This search asks which pressure gives BeO (wurtzite) a lattice parameter c of 4.293 Å, to within 0.010 Å. Each step is a PBEsol calculation in VASP 6.6.1. We can compute the crystal only at 0, 5, 10 and 20 GPa.

Starting at 10 GPa, we get 4.316 Å. The current value is too high. It is known that pressure usually shortens the lattice parameters, so the search shifts to 20 GPa and finds 4.264 Å. Neither 10 GPa nor 20 GPa hits the target within the tolerance, although these neighbouring settings bracket 4.293 Å. The closest result belongs to 10 GPa, at 4.316 Å. Drawing a straight line between the two gives an estimate of about 14.4 GPa for where the target lies.